The density of BaS (rock salt) is to reach 4.7 g/cm³ within 0.1 g/cm³. The pressure needed is found by calculations with PET-OMAD-S in UPET. Only the settings 0, 1.5, 3 and 6 GPa are available for runs.

Run 1 at 0 GPa: 4.4 g/cm³.

The value so far is too low. Since pressure raises the density, the next setting is 1.5 GPa, which gives 4.5 g/cm³.

Still short of the target after a step the right way. At 3 GPa, further on, the result is 4.7 g/cm³.

The search is complete after three runs, as this result lies within tolerance.